## Adjustment of pressure to set the lattice parameter a of CaMgSO (R3m)

Calculations with PBEsol in VASP were used to find the pressure giving CaMgSO (R3m) a lattice parameter a of 3.43 Å, within 0.01 Å. Runs were possible only at the following settings: 0, 2.5, 5 and 7.5 GPa.

At 0 GPa, the first run gave 3.52 Å. Because pressure usually shortens the lattice parameters and the value so far was too high, the setting 2.5 GPa was tried next. It gave 3.49 Å. A linear estimate from the last two runs put the target at about 7.5 GPa. The run was made at 7.5 GPa, the nearest available, and gave 3.43 Å. The result fell within the tolerance, and no further runs were needed.

All runs described above are listed below in the order in which they were made.

<table>
<tr><th>pressure (GPa)</th><th>a (Å)</th></tr>
<tr><td>0</td><td>3.52</td></tr>
<tr><td>2.5</td><td>3.49</td></tr>
<tr><td>7.5</td><td>3.43</td></tr>
</table>